Sought: a crystal, out of 12 crystals that contain indium, whose formation energy is within 0.060 eV/atom of −1.237 eV/atom. Method: PBE. Program: VASP. One candidate per run. Values of the mean nearest-neighbour distance from earlier calculations are given for each candidate in the table below.

| candidate | structure | mean nearest-neighbour distance (Å) |
|---|---|---|
| InCuAu | Imma | 2.76 |
| Y3Sc4InN8 | Pm | 2.29 |
| GaIn2N3 | Cmc2_1 | 2.04 |
| Al2In2SbAsP2 | Pmm2 | 2.51 |
| Al3GaIn2P6 | P31m | 2.41 |
| In3Cu2Au2Sn | Pmm2 | 2.75 |
| TaInSi2O8 | I-4m2 | 1.72 |
| ScIn2Cu3O6 | C2/m | 1.93 |
| Sc4Al2InN7 | I4mm | 2.12 |
| Ti4AlInC2 | P-6m2 | 2.33 |
| In3Sb2As | Imm2 | 2.75 |
| InAu2BiSb2 | R3m | 2.89 |

Earlier results for crystals that contain indium show that those with a larger mean nearest-neighbour distance mostly have a higher formation energy. This guides the choice of candidates.

1. First, TaInSi2O8 is calculated, giving −2.488 eV/atom.
2. This is too low, so a crystal with a larger mean nearest-neighbour distance is next: Ti4AlInC2, with a mean nearest-neighbour distance of 2.33 Å. It gives −0.726 eV/atom.
3. By a linear estimate, the target corresponds to a mean nearest-neighbour distance of roughly 2.15 Å. Of those left, Sc4Al2InN7, at 2.12 Å, is the closest and yields −1.274 eV/atom.

With a deviation from −1.237 eV/atom inside the tolerance, this crystal is the one sought.